Finding the share of In replaced by Al that gives GaIn3P4 (P-43m) the wanted effective hole mass

I want to know at what share of In replaced by Al the effective hole mass of GaIn3P4 (P-43m) comes to 0.278 mₑ, within 0.008 mₑ, and I determine this from PBEsol calculations run in VASP 6.6.1. Only the following settings can be run: 0, 33.3, 66.7 and 100 %.

My first setting was 100 %, which gives 0.312 mₑ. The first run was at the end of the setting range, and its value was too high. With only one direction left, I moved to 33.3 %, which gave 0.208 mₑ. A straight line through the last two runs reaches the target at about 78 %. The nearest available setting is 66.7 %, which gives 0.278 mₑ. This meets the target: at 66.7 % the result is 0.278 mₑ. The search took three runs.